### The minimum direct gap across crystals that contain aluminium and the choice of a candidate

We search 11 crystals that contain aluminium for a crystal with a minimum direct gap of 4.36 eV, accepting deviations up to 0.10 eV. Each candidate is calculated separately with optB86b-vdW in VASP. The structures used here were not relaxed in the present calculations but had previously been relaxed with PBEsol.

Already available for every candidate is the mean atomic mass, listed in the following table.

<table>
<tr><th>candidate</th><th>structure</th><th>mean atomic mass (u)</th></tr>
<tr><td>La2ScAlO6</td><td>P4/mmm</td><td>45</td></tr>
<tr><td>LaYAl2O6</td><td>I-42m</td><td>38</td></tr>
<tr><td>AlInS3</td><td>R3c</td><td>48</td></tr>
<tr><td>Al2InAs3</td><td>P3m1</td><td>66</td></tr>
<tr><td>ScAlIn2O6</td><td>R3</td><td>40</td></tr>
<tr><td>LaScAlBiO6</td><td>Pm</td><td>52</td></tr>
<tr><td>Al3BN4</td><td>Pm</td><td>18</td></tr>
<tr><td>ScAlBi2O6</td><td>P4/mmm</td><td>59</td></tr>
<tr><td>AlGa2InAs4</td><td>P-4m2</td><td>73</td></tr>
<tr><td>Al8C4S3O</td><td>R3m</td><td>24</td></tr>
<tr><td>Sr2NbAlO6</td><td>P4/mmm</td><td>39</td></tr>
</table>

Since earlier results for crystals that contain aluminium show a smaller minimum direct gap mostly accompanying a higher mean atomic mass, this relation serves as a guide in the search.

We begin with LaYAl2O6, and the calculation gives 3.71 eV.

Since the result lies below the target, we turn to a crystal with a lower mean atomic mass, namely Al8C4S3O at 24 u. It gives 0.40 eV.

The result for Al8C4S3O moved away from the target, contrary to the rule of thumb, so the mean atomic mass is evidently not the only factor. The search continues nonetheless. Because the last result is too low, we move to Al3BN4, whose mean atomic mass of 18 u is lower. The calculation yields 4.38 eV.

This lies within the tolerance around the target of 4.36 eV, so this crystal is the one sought, found after three runs.